### TaS2 (single layer): share of Ta replaced by Pt required for a given mean nearest-neighbour distance

Target: a mean nearest-neighbour distance of 2.41 Å within 0.01 Å for TaS2 (single layer). Variable: share of Ta replaced by Pt. Calculations: PET-OMAD-S, UPET. Given: calculations can be carried out at 0, 25, 50, 75 and 100 % and at no intermediate or further setting.

The first run is at 25 % and gives 2.44 Å. Since the value is too high and one run cannot show the direction, the next run is at 75 %. It gives 2.39 Å. The linear estimate is about 55 %, and the nearest setting available is 50 %. It gives 2.41 Å. The result lies within the tolerance around the target 2.41 Å. The search stops after three runs.